At which shear strain between [010] and [001] does the mean nearest-neighbour distance of Al2Ni (Immm) come to 2.540 Å, within 0.001 Å? I tried to answer this with PBE calculations in VASP. The settings available to me were limited to 0, +1.2, +2.4 and +3.6 %.

My first run, at +2.4 %, gives 2.543 Å.

The value is above the target. With only one point I cannot yet tell the direction, so my second run is at +3.6 %, giving 2.540 Å.

That meets the target: at +3.6 %, the value is 2.540 Å, after two runs in total.